We're searching for the biaxial strain in the (0001) plane that gives AlGaSbAs (P3m1) a mean nearest-neighbour distance of 2.469 Å, plus or minus 0.002 Å, by running LDA in VASP 6.6.1 at several settings. Runs exist for -2, -1, 0, +1 and +2 %. Those are the only settings we can pick from.

At 0 %, the first calculation comes out at 2.489 Å. The value so far is too high. We know that stretching a crystal usually moves its atoms apart, so the next setting should lie on the side that corrects this. That points to -2 %, which gives 2.468 Å. Since this is within the tolerance of the target value, there is no need for another run.